Debye temperature as a selection criterion within crystals of space group P4mm

Among 9 crystals of space group P4mm, which has a Debye temperature of 118.84 K, within 20.00 K? To find out, we calculated the Debye temperature of one candidate at a time with PBEsol in Quantum ESPRESSO. The table below gives the volume per atom for each candidate, as obtained in earlier calculations.

| candidate | volume per atom (Å³) |
|---|---|
| Ba2TiPbO6 | 14.27 |
| CsNbO3 | 17.59 |
| CsRbICl | 46.52 |
| Al3NiRhRu | 12.71 |
| Na2Mg2CS | 17.95 |
| ZrTi2NbN4 | 10.29 |
| Al3NiIrRu | 12.77 |
| TiPbS3 | 22.90 |
| CsKHCl | 32.56 |

For crystals of space group P4mm, earlier results indicate that the Debye temperature is mostly lower where the volume per atom is larger. The choice of candidates follows this trend.

1. Starting with Al3NiRhRu, we obtain a Debye temperature of 549.31 K.
2. The value lies above the target. A crystal with a larger volume per atom is therefore next: CsKHCl, whose volume per atom is 32.56 Å³. It gives 159.75 K.
3. This is above the target, so we turned to CsRbICl, whose volume per atom of 46.52 Å³ is larger. Its result is 109.47 K.

This crystal is the one we were looking for, and the search ends here.